Using PBE in VASP, the minimum optical phonon frequency is calculated for one candidate after another, in order to find which of 8 crystals of space group Pmc2_1 reaches 39.4 cm⁻¹ within 3.0 cm⁻¹.

The mean atomic mass is known for every candidate and is given in the following table.

| candidate | mean atomic mass (u) |
|---|---|
| ZnCdTe2 | 108.2 |
| AlNi2As | 54.8 |
| InAlN2 | 42.5 |
| TiPtSiGe | 85.9 |
| Pd2SiGe | 78.4 |
| ZrTiSi2 | 48.8 |
| YGaN2 | 46.7 |
| TiPdSi2 | 52.6 |

The choice is guided by earlier results for crystals of space group Pmc2_1: where the mean atomic mass is higher, the minimum optical phonon frequency mostly takes a smaller value.

The search begins with YGaN2. Its minimum optical phonon frequency is calculated to be 87.1 cm⁻¹. Since the value is too high, a candidate with a higher mean atomic mass is chosen, namely Pd2SiGe (78.4 u). The calculation gives 84.7 cm⁻¹. As the value exceeds the target, the next candidate should have a higher mean atomic mass. This is ZnCdTe2, at 108.2 u, which gives 32.0 cm⁻¹. The value is too low. Taking TiPtSiGe next, whose mean atomic mass is 85.9 u and thus lower, gives 81.0 cm⁻¹. Since the required mean atomic mass should lie between 85.9 u and 108.2 u, as the results and the guiding rule indicate, and since no untried candidate has a mean atomic mass in that interval, the search closes without a result. The closest value found was ZnCdTe2's, 32.0 cm⁻¹.